A search of crystals that contain germanium for a chosen effective electron mass

The question is which of 16 crystals that contain germanium has an effective electron mass of 0.120 mₑ, within 0.020 mₑ. The effective electron mass is calculated with rVV10 in the unnamed code, one candidate at a time.

Values of the minimum direct gap from earlier calculations are available for all candidates and are shown below.

```
candidate     structure  minimum direct gap (eV)
Sc2Ge2S5          P-3m1                    1.079
InGeSb3S7          P3m1                    0.553
GeSnBi4S8          C2/m                    0.582
GeSnBi4Te8          P-1                    0.411
GeSnTeSe             Pm                    0.432
Ge2Pb2TeSe2S         Pm                    0.495
HgGe2Br6          P-3m1                    1.731
Sc2Ge2Se5         P-3m1                    0.837
GePS3                Pc                    2.209
Ge2TeSe          Pmc2_1                    0.547
Ga2GeSb2S7         P3m1                    0.620
GeSnS2             P4mm                    0.695
Y3GeSbS7           P3m1                    1.184
Ge4NClF4             Cm                    2.499
GeSnBi4Te8         C2/m                    0.403
Sc2Ge2Te5         P-3m1                    0.850
```

Within crystals that contain germanium, previous results suggest that a larger minimum direct gap usually comes with a larger effective electron mass, so the minimum direct gap serves as a guide. The calculation for Ge2TeSe, the first candidate, yields an effective electron mass of 0.205 mₑ. To bring the result down, a crystal with a smaller minimum direct gap is needed, and GeSnBi4Te8 (C2/m), with a minimum direct gap of 0.403 eV, gives 0.118 mₑ. The result lies within the allowed deviation from the target, and this crystal ends the search.